Question for this entry: which of the 11 crystals that contain iridium reaches a density of states near the Fermi level of 1.2 states/eV per atom (within 0.1 states/eV per atom)? Each candidate gets its own r2SCAN calculation in VASP. The structures are not relaxed at this level. I took them from a PBEsol relaxation done beforehand. Candidates with their mean atomic mass, known in advance:

```json
[
  {"candidate": "IrSn2", "structure": "fluorite", "mean atomic mass (u)": 143.21},
  {"candidate": "TaCo2Ir", "structure": "P4/mmm", "mean atomic mass (u)": 122.76},
  {"candidate": "Al2CoIr", "structure": "P4/mmm", "mean atomic mass (u)": 76.28},
  {"candidate": "LaIr2Si2", "structure": "I4/mmm", "mean atomic mass (u)": 115.90},
  {"candidate": "Al4CoIr", "structure": "Cmmm", "mean atomic mass (u)": 59.85},
  {"candidate": "CoNiIrSi6", "structure": "P3m1", "mean atomic mass (u)": 53.15},
  {"candidate": "Ni2Ir7", "structure": "P-31m", "mean atomic mass (u)": 162.55},
  {"candidate": "Co7Ir", "structure": "Fmmm", "mean atomic mass (u)": 75.59},
  {"candidate": "Nb4Cu3Ir", "structure": "P4/mmm", "mean atomic mass (u)": 94.31},
  {"candidate": "NiIr", "structure": "P3m1", "mean atomic mass (u)": 125.46},
  {"candidate": "Al4CoNi2Ir", "structure": "Pmmm", "mean atomic mass (u)": 59.56}
]
```

Earlier results for crystals that contain iridium show that those with a higher mean atomic mass mostly have a higher density of states near the Fermi level. I use this to choose the next candidate.

The first candidate is Al4CoNi2Ir, and its density of states near the Fermi level comes out as 0.4 states/eV per atom. The result is below the target, so I picked IrSn2, with a higher mean atomic mass of 143.21 u. Result: 0.4 states/eV per atom. That falls short, so I went to a higher mean atomic mass with Ni2Ir7 (162.55 u): 1.2 states/eV per atom. That matches 1.2 states/eV per atom within tolerance, so I have my crystal.